# Matching a wanted degree of spin polarisation near the Fermi level across crystals that contain tungsten

Among 8 crystals that contain tungsten, we look for one with a degree of spin polarisation near the Fermi level of 20.55 %, to within 2.00 %. Candidates are calculated one after another with PBE+D3(BJ) in GPAW. The mean nearest-neighbour distance of every candidate is already known from earlier calculations. The table lists these values.

```
candidate  structure  mean nearest-neighbour distance (Å)
ReWTe2Se2      P-6m2                               2.6153
VWTe2Se2        P3m1                               2.5727
CrWAs2Cl2      P-6m2                               2.5048
VWTeS3          P3m1                               2.4364
VWTe2S2         P3m1                               2.4885
TiWTeS3         P3m1                               2.4701
VWTe2S2        P-6m2                               2.5456
VWO4           P-6m2                               2.0004
```

For crystals that contain tungsten, earlier results link mean nearest-neighbour distance and degree of spin polarisation near the Fermi level: where the mean nearest-neighbour distance is larger, the degree of spin polarisation near the Fermi level is mostly lower. This trend guides the choice.

For the first candidate, VWTe2S2 (P3m1), the result is 57.48 %. The result is too high. With a larger mean nearest-neighbour distance of 2.6153 Å, ReWTe2Se2 is next and gives 7.05 %. The linear estimate from the last two results places the target near a mean nearest-neighbour distance of 2.5814 Å. The closest candidate left is VWTe2Se2 (2.5727 Å), which yields 36.48 %. Outcome of the search: no crystal found. The guiding rule, applied to the data collected, narrows the mean nearest-neighbour distance of the wanted crystal to the range from 2.5727 Å to 2.6153 Å. No candidate left untried has a mean nearest-neighbour distance inside it. Closest so far: ReWTe2Se2, at 7.05 %.